Among 13 crystals of space group Amm2, we searched for one with a bulk modulus of 48 GPa, within 3 GPa, calculating one candidate at a time with VASP 6.6.1 at the PBE level. Table entries below give the volume per atom of each candidate as known from earlier calculations.

```
candidate     volume per atom (Å³)
TaNbN2                        10.7
Li2TaNbO6                     14.4
Al2Ga2SbAs2P                  24.5
NaBSe2                        26.0
Al4SbAs3                      25.2
K4Ag2AsP                      30.0
Mg2ZnCdO4                     14.0
Al4Sb3As                      28.5
Al4AsP3                       21.5
Al4As3P                       22.8
AlIn3Sb2P2                    29.6
Al3GaSb3P                     27.6
MgCd2HgS4                     25.5
```

In earlier results for crystals of space group Amm2, crystals with a larger volume per atom mostly had a lower bulk modulus, which guides the selection here. The search starts with Al3GaSb3P, which yields a bulk modulus of 54 GPa. The value lies above the target, and the next candidate, Al4Sb3As, has a larger volume per atom of 28.5 Å³. It yields 53 GPa. Being too high, this led us to a candidate with a larger volume per atom, namely AlIn3Sb2P2 (29.6 Å³), for which the calculation gives 49 GPa. After three runs, AlIn3Sb2P2 yields 49 GPa, which satisfies the target.